Runs with HSE06 in the unnamed code search for the biaxial strain in the (110) plane that brings the volume per atom of Rh (fcc) to 13.658 Å³, within 0.040 Å³. The available settings are -2, -1, 0, +1 and +2 %, and nothing in between can be run.

Run one: 0 %, giving 13.495 Å³. Current value: too low. It is known that stretching a crystal usually gives it more volume. Accordingly, +1 % comes next and gives 13.685 Å³. That is within the tolerance of the target, so the search ends.